Goal: a mean nearest-neighbour distance of 2.484 Å, within 0.040 Å, among 12 crystals that contain magnesium. The mean nearest-neighbour distance comes from PBEsol calculations in Quantum ESPRESSO, one candidate at a time.

For all candidates the mean atomic mass is known in advance:

```
candidate                  mean atomic mass (u)
MgNiO2 (P4/mmm)                              29
Mg3VN3 (Cmcm)                                24
Mg2FeH6 (Fm-3m)                              12
MgGePb2N4 (I-42m)                            71
MgGa6Fe6 (P6/mmm)                            60
MgPbSe2 (R-3m)                               97
MgPbO2 (P4/nmm)                              66
MgIn (CsCl type)                             70
MgTiB4 (Pmmm)                                19
Mg2CuAuSi2 (F222)                            61
CsMgF3 (cubic perovskite)                    43
Mg4HgS5 (R3m)                                46
```

The choice is guided by earlier results for crystals that contain magnesium. In these, crystals with a higher mean atomic mass mostly also have a larger mean nearest-neighbour distance.

1. I start with Mg3VN3, which gives 1.951 Å.
2. The value falls short, so I move to MgGa6Fe6, where the mean atomic mass is higher (60 u). It gives 2.499 Å.

So this is the crystal that fits the target of 2.484 Å. The search ends after two runs.